The goal is a mean nearest-neighbour distance of 2.194 Å for Zr2HfO6 (P-3m1), within 0.001 Å. We vary the pressure and calculate each setting with PBE in the unnamed plane-wave code. We can run the calculations only at 0, 2.5, 5, 7.5 and 10 GPa.

We begin with 7.5 GPa, which gives 2.188 Å. With the value too low, we turn to 2.5 GPa, because pressure usually brings the atoms closer together. This run gives 2.201 Å.

Fitting a straight line to the last two runs puts the target near 5.2 GPa. We take 5 GPa, the closest setting, which yields 2.194 Å. That is within the tolerance, so no further runs are needed.